**Share of P replaced by As and the Poisson's ratio of InP (zinc blende)**

GFN1-xTB calculations in tblite locate the share of P replaced by As that gives InP (zinc blende) a Poisson's ratio of 0.3851, within 0.0030. The available runs cover 0, 25, 50, 75 and 100 % and no settings in between.

A first calculation at 0 % returns 0.3348. Because the first run sits at an end of the range and falls short, the search continues on the one remaining side. Setting 50 % follows and yields 0.3615. The linear estimate from the last two runs puts the target near 94 %. We run the closest setting, 100 %, and get 0.3867. This lies within the tolerance around the target of 0.3851, so the search stops after three runs.